Task: find the pressure at which the lattice parameter c of Ti2V2AlN3 (P6_3mc) reaches 22.37 Å, within 0.02 Å. Each run calculates the lattice parameter c with PET-OMAD-S in UPET. The available settings are 0, 4, 8 and 12 GPa. Runs at other settings are not possible.

Run 1 at 0 GPa: 22.69 Å. It is known that pressure usually shortens the lattice parameters. As the value so far is too high, 4 GPa is chosen next and yields 22.56 Å.

A straight line through the last two runs reaches the target at about 9.8 GPa. The nearest available setting, 8 GPa, gives 22.44 Å. Drawing a straight line through the last two runs puts the target at about 10.3 GPa. The run at 12 GPa, nearest to it, gives 22.33 Å. The results for 8 GPa and 12 GPa bracket 22.37 Å, and no setting lies between them. Both miss the tolerance. 12 GPa is the closer, at 22.33 Å. A straight line through the two results crosses the target at about 10.5 GPa.

For reference, the runs described above are listed below in the order they were carried out.

| pressure (GPa) | c (Å) |
|---|---|
| 0 | 22.69 |
| 4 | 22.56 |
| 8 | 22.44 |
| 12 | 22.33 |